The band gap of 11 crystals of space group Cm is to be calculated with PBE in GPAW 26.7.0 with local orbitals, one candidate at a time, until one meets 1.36 eV within 0.20 eV. Before these calculations, the structures had been relaxed with PBEsol.

The candidates and their known mean atomic mass are listed below.

```
candidate,mean atomic mass (u)
MgZn5O6,37.27
AlGa2InO6,37.72
ScGa2InO6,39.52
In4I2BrCl,103.55
Al3GaO6,24.67
In4Sb3P,106.94
Al4Sb3P,63.02
Ga4Sb3P,84.39
Sc2TiSiO7,25.26
ZrHfTi2Si8,49.18
Mg4TeSe3,57.72
```

Previous results for crystals of space group Cm suggest that their band gap mostly falls as the mean atomic mass rises, being smaller where the mean atomic mass is higher. This relation guided which candidates were tried. For the first candidate, In4Sb3P, the calculation gives 0.00 eV. With the result too low, the search moves to Ga4Sb3P, whose mean atomic mass of 84.39 u is lower, and obtains 0.00 eV. To raise the result, we choose a crystal with a lower mean atomic mass, Mg4TeSe3 at 57.72 u, which gives 1.97 eV. A straight line through the last two results puts the target at a mean atomic mass of about 65.98 u. Of the remaining candidates, Al4Sb3P comes closest (63.02 u), and it gives 0.46 eV. Taken together, the results so far and the rule that guided the search place the wanted crystal at a mean atomic mass between 57.72 u and 63.02 u, yet none of the candidates still untried falls in that interval. The closest result came from Mg4TeSe3, at 1.97 eV, and the search ends here after four runs.